The aim is to find the strain along [010] under uniaxial stress at which the uniaxial stress of Ge2N2O (Cmc2_1) reaches −1.042 GPa, within 0.300 GPa. This is determined from PET-OMat-S calculations in UPET. Only the following settings can be computed: -2, -1, +1 and +2 %.

The initial run is at +2 %. It gives 3.188 GPa. The last result is too high. Given that more stretching needs more tensile stress, the search moves to +1 %. This setting yields 1.295 GPa. The last two runs define a straight line that meets the target at about −0.2 %. Running at the nearest available setting, −1 %, gives −1.152 GPa. This is within the tolerance, and the search ends here.